## Screening crystals that contain germanium for a given Young's modulus

The aim is to find, among 8 crystals that contain germanium, one with a Young's modulus of 291 GPa, to within 10 GPa. Candidates are calculated one after another with PBEsol, using the unnamed code.

From previous calculations, the volumes per atom of the candidates are:

| candidate | volume per atom (Å³) |
|---|---|
| WSiGe (P3_212) | 14.096 |
| Ag2HgGeSe4 (I-42m) | 25.841 |
| Ge5SnN8 (I-4) | 11.879 |
| SiGe2SnO8 (Imm2) | 9.680 |
| In2SiGeO7 (Cm) | 12.447 |
| IrGe (C2/m) | 15.856 |
| Ge3Sn3N8 (R-3m) | 11.584 |
| Ga2GeTe (I-42d) | 26.264 |

For crystals that contain germanium, earlier results suggest that volume per atom and Young's modulus move in opposite directions: a larger volume per atom usually means a lower Young's modulus. This is how the candidates are chosen.

The first candidate is IrGe, with a Young's modulus of 238 GPa. The value falls short, so the next choice is In2SiGeO7, with a smaller volume per atom of 12.447 Å³. It comes out at 135 GPa. For In2SiGeO7 the value went the wrong way. This shows that volume per atom is only a rough guide, and the search continues. Since the value lies below the target, we take Ge3Sn3N8, whose volume per atom is smaller at 11.584 Å³. Its result is 289 GPa. The calculation for Ge3Sn3N8 gives 289 GPa, which meets the target. This took three runs.